Picking one of the crystals of space group Pmma by its mean nearest-neighbour distance

I was looking for one among 10 crystals of space group Pmma with a mean nearest-neighbour distance of 3.04 Å, to within 0.05 Å. Each candidate was calculated in turn in UPET using PET-OMat-S.

The mean atomic mass of each candidate was already known and is listed below.

| candidate | mean atomic mass (u) |
|---|---|
| CuRh | 83.2 |
| IrMo | 144.1 |
| GeC | 42.3 |
| CoNiAs2 | 66.9 |
| WMoO5 | 51.4 |
| SnC | 65.4 |
| MnFe2Ni3 | 57.1 |
| InAu3O2 | 123.0 |
| MgPb | 115.8 |
| SiC | 20.0 |

I relied on a trend seen in earlier results for crystals of space group Pmma: a higher mean atomic mass mostly came with a larger mean nearest-neighbour distance. First I calculated SiC. Its mean nearest-neighbour distance was 1.85 Å. Since the value was too low, I went for MgPb, with a higher mean atomic mass of 115.8 u. It came out at 3.25 Å. That was too high, so I took a crystal with a lower mean atomic mass next: CuRh, with a mean atomic mass of 83.2 u. It gave 2.57 Å. After three runs, I stopped the search with nothing found. The target was 3.04 Å. The results and the search rule put the wanted mean atomic mass between 83.2 u and 115.8 u, and no candidate left untried had a mean atomic mass there. The nearest we got was MgPb, with 3.25 Å.